### Setting the strain normal to the plane of AgIO4 (I-42m) by varying the biaxial strain in the (001) plane

Calculations with PBE+D3(BJ) in VASP are used to find a biaxial strain in the (001) plane for AgIO4 (I-42m). At that setting, the strain normal to the plane should equal -1.090 % within 0.200 %. Calculations are available only at the following settings: -2, -1, +1 and +2 %.

A first calculation at +2 % yields -2.378 %.

So far the result is too low. It is known that a crystal that is stretched in a plane usually gets thinner across it. The search therefore moves to +1 %. The value there is -1.204 %.

This lies within the tolerance of the target, so the search ends.